**SiSn2Pb (R3m): choosing the strain along [0001] under uniaxial stress to reach a target density**

Using MACE-MPA-0 in MACE, we look for the strain along [0001] under uniaxial stress at which the density of SiSn2Pb (R3m) equals 6.02 g/cm³ to within 0.01 g/cm³. The choice is limited to -2, -1, 0, +1 and +2 %. Runs at other settings are not possible.

A first run at 0 % yields 5.99 g/cm³. The result so far is too low, and stretching a crystal usually lowers its density. On that basis the search continues with −1 %, which returns 6.02 g/cm³. This meets the target of 6.02 g/cm³ within the tolerance, so no further runs are needed.